Young's modulus across crystals that contain antimony: a targeted search

Among 14 crystals that contain antimony, one is sought whose Young's modulus lies within 5 GPa of 53 GPa. Each candidate is calculated in turn with PET-OMAD-S in UPET 0.3.1.

Values of mean nearest-neighbour distance from earlier calculations are given for all candidates in the table below.

| candidate | mean nearest-neighbour distance (Å) |
|---|---|
| Al2BSb2As (P3m1) | 2.364 |
| Ga3Bi2Sb (P3m1) | 2.691 |
| Ga2InSb2As (I-4m2) | 2.605 |
| B6Sb (R-3m) | 1.808 |
| Mg4Ag4Sb3As (P-43m) | 2.753 |
| Mg4NiAg3Sb4 (P-43m) | 2.672 |
| Ga5BiSb4 (I-4m2) | 2.657 |
| In4Sb3As (P-43m) | 2.727 |
| Nb3VFe4Sb4 (P-43m) | 2.526 |
| AlB5Sb3N3 (Pm) | 1.773 |
| Li2YSbSe4 (P2/m) | 2.799 |
| Al7InSb3As2P3 (Pm) | 2.448 |
| Ga5Sb4P (R3m) | 2.552 |
| Ga6InSb7 (R3m) | 2.656 |

Among crystals that contain antimony, earlier calculations indicate that a larger mean nearest-neighbour distance usually goes with a lower Young's modulus, and the search is guided accordingly.

The search starts with Ga2InSb2As, which gives 59 GPa. This is too high, so a crystal with a larger mean nearest-neighbour distance is taken next: Ga6InSb7, with 2.656 Å. It gives 62 GPa. The result for Ga6InSb7 moved away from the target, contrary to the working rule, so the mean nearest-neighbour distance is not all that counts. The search continues. Since the value lies above the target, Ga3Bi2Sb is chosen for its larger mean nearest-neighbour distance of 2.691 Å. Its result is 50 GPa. That identifies the crystal in question, and the search stops here.